### Which of the crystals that contain gallium has the wanted maximum zone-centre phonon frequency without LO shift

The task is to find, among 13 crystals that contain gallium, one with a maximum zone-centre phonon frequency without LO shift of 457 cm⁻¹, within 30 cm⁻¹. Candidates are calculated one by one with r2SCAN in VASP. The mean atomic mass is known for every candidate. It is given below:

```json
[
  {"candidate": "CaGaSiH", "structure": "P3m1", "mean atomic mass (u)": 34.7},
  {"candidate": "GaB2SbAs2", "structure": "P3m1", "mean atomic mass (u)": 60.5},
  {"candidate": "Ga4Sb2AsP", "structure": "I-4", "mean atomic mass (u)": 78.5},
  {"candidate": "AlGa3Sb4", "structure": "P3m1", "mean atomic mass (u)": 90.4},
  {"candidate": "GaSbN2", "structure": "R-3m", "mean atomic mass (u)": 54.9},
  {"candidate": "Ga3InSb4", "structure": "P-43m", "mean atomic mass (u)": 101.4},
  {"candidate": "GaAlSb2", "structure": "P-4m2", "mean atomic mass (u)": 85.1},
  {"candidate": "Ga2Cu2TeS3", "structure": "C2", "mean atomic mass (u)": 61.3},
  {"candidate": "Ga4SeS3", "structure": "Pm", "mean atomic mass (u)": 56.8},
  {"candidate": "GaB2PN2", "structure": "P3m1", "mean atomic mass (u)": 25.1},
  {"candidate": "GaInAsP", "structure": "Pmn2_1", "mean atomic mass (u)": 72.6},
  {"candidate": "YGaN2", "structure": "R-3m", "mean atomic mass (u)": 46.7},
  {"candidate": "AlGaB2N4", "structure": "R3m", "mean atomic mass (u)": 21.8}
]
```

We rely on a trend seen in crystals that contain gallium. There, the maximum zone-centre phonon frequency without LO shift is mostly lower when the mean atomic mass is higher. The trend applies only to crystals that contain gallium. The search begins with Ga4Sb2AsP. The result is 342 cm⁻¹. This is too low. The next candidate should have a lower mean atomic mass. GaInAsP, at 72.6 u, gives 353 cm⁻¹. The result is below the target, so we pick a crystal with a lower mean atomic mass. This is Ga2Cu2TeS3, with 61.3 u. It yields 337 cm⁻¹. Ga2Cu2TeS3 does not follow the rule of thumb. Its result lies further from the target. The mean atomic mass is clearly not the only factor, and the search goes on. Since the result is too low, the next choice is GaSbN2, with a lower mean atomic mass of 54.9 u. The calculation gives 470 cm⁻¹. GaSbN2 gives 470 cm⁻¹ and meets the target. The search needed four runs.